To determine the strain along [11-20] under uniaxial stress at which VGe2SbTe5 (P3m1) attains a volume per atom of 27.704 Å³, within 0.008 Å³, a series of rev-vdW-DF2 calculations was carried out in VASP. Calculations are available only at -0.5, 0, +0.5 and +1 %, so the search is confined to these settings.

The first calculation, at 0 %, gives 27.755 Å³. Because stretching a crystal usually gives it more volume, a result that is too high points to the side of the range where -0.5 % lies, and the run at that setting gave 27.701 Å³. This lies within the tolerance, and the search ended there.